Calculations with VASP, using PBE, are employed to determine the biaxial strain in the (0001) plane at which the volume per atom of ZrWMo2N4 (P-3m1) equals 11.04 Å³ to within 0.04 Å³. Calculations are, however, available only at -2.4, -1.2, 0, +1.2 and +2.4 %, so the answer must be drawn from these settings alone.

Starting at 0 %, one obtains 10.64 Å³. It is known that stretching a crystal usually gives it more volume. As the result obtained so far is too low, the search moves accordingly to +2.4 %, where the value is 11.02 Å³. This agrees with the target of 11.04 Å³ to within the tolerance, and the search ends after two runs.